Which of 15 crystals of space group Fm-3m has a maximum zone-centre phonon frequency without LO shift of 326 cm⁻¹, within 20 cm⁻¹, is determined by calculating the maximum zone-centre phonon frequency without LO shift of one candidate at a time with PBE in Quantum ESPRESSO.

The table below lists the mean nearest-neighbour distance of each candidate, taken from earlier calculations.

```
candidate,mean nearest-neighbour distance (Å)
Cs2GeCl6,2.65
Cs2SnCl6,2.77
ZrNiF6,2.02
Na3As,3.11
Rb2ZrCl6,2.75
Na3P,3.03
Cs2AgBiCl6,2.96
Cs2NaInCl6,2.83
K2PtH6,1.93
LaMg3,3.25
Na2TiCl6,2.59
Ba2TiSnO6,2.19
Ca3Cd,3.51
Ag2SiF6,1.96
Cs2PbCl6,2.85
```

Among crystals of space group Fm-3m, a larger mean nearest-neighbour distance has in earlier results mostly gone with a lower maximum zone-centre phonon frequency without LO shift, and the choice is made accordingly.

For the first candidate, Na3P, the maximum zone-centre phonon frequency without LO shift comes out as 195 cm⁻¹. Since the value falls short of the target, the search moves to a smaller mean nearest-neighbour distance and takes Cs2PbCl6 (2.85 Å). Its result is 248 cm⁻¹. The last two results, taken on a straight line, reach the target at a mean nearest-neighbour distance of approximately 2.59 Å. The candidate closest to this value is Na2TiCl6 (2.59 Å), for which the result is 328 cm⁻¹. The value is within the tolerance of the target, so this is the crystal that was looked for, and three runs were needed.